Calculations with HSE06@PBE in GPAW 26.7.0 were performed for one candidate at a time, to identify which of 17 films that contain chlorine has an ionisation energy of 7.40 eV within 0.09 eV. The calculations used crystal structures that had been relaxed with PBEsol.

Values of the band gap from earlier calculations are collected below for all candidates.

| candidate | crystal structure | film | band gap (eV) |
|---|---|---|---|
| PbClF(100) | P4/nmm | 6.1 Å | 4.341 |
| Mg3H2Cl2F2(100) | – | 7 Å, F at the surface | 5.951 |
| KNaCl2(110) | – | 9 Å, Na at the surface | 5.444 |
| K2MgCl4(100) | I4/mmm | 9.8 Å | 5.876 |
| Na3YCl6(11-20) | R-3 | 10.5 Å | 5.929 |
| Hg2P3Cl(001) | C2/c | 11.2 Å | 0.551 |
| BaCSNCl(010) | P2_1/m | 11.4 Å | 5.159 |
| Cs2SnCl6(111) | Fm-3m | 6.0 Å | 4.345 |
| Li2HCl(11-20) | R-3m | 5.0 Å | 4.340 |
| LiAgCl2(110) | P4/mmm | 5.3 Å | 3.207 |
| BaCaH2Cl2(100) | – | 9 Å, Ca at the surface | 5.149 |
| Na5Br2Cl3(100) | C2/m | 4.5 Å | 5.757 |
| Ba3BrCl5(10-10) | – | 14 Å, Br at the surface | 5.708 |
| K3S2Cl3O7(010) | – | 8 Å, S at the surface | 4.719 |
| ZnCl2(010) | Pna2_1 | 11.7 Å | 5.165 |
| CdBiS2Cl(001) | Pnma | 12.5 Å | 1.894 |
| Sr2CN2Cl2(100) | C2/m | 4.8 Å | 4.599 |

Within films that contain chlorine, earlier results link a larger band gap to a higher ionisation energy in most cases. The candidates were chosen on this basis.

1. First, K3S2Cl3O7(010) was calculated. The result is 6.98 eV.
2. Too low. Moving to a larger band gap, the next candidate is KNaCl2(110) (5.444 eV), which yields 7.37 eV.

For KNaCl2(110), the calculated value of 7.37 eV meets the target, and the search ends after two runs.